## The minimum direct gap of BiTeI (single layer) as a function of biaxial strain in its plane

We look for the biaxial strain in its plane that brings the minimum direct gap of BiTeI (single layer) to 1.00 eV, to within 0.01 eV, calculating with PBEsol+SOC in FLEUR. All structures used here had first been relaxed with PBEsol. The settings available for the runs were -1, 0, +1 and +2 %, and no others.

The search begins at -1 %, with a result of 1.07 eV. Because the starting setting was already at the edge of the range, a result that is too high leaves the search with only one direction to move in. Trying +1 % next gives 1.00 eV. The result is within the tolerance, so the search is complete after two runs in total.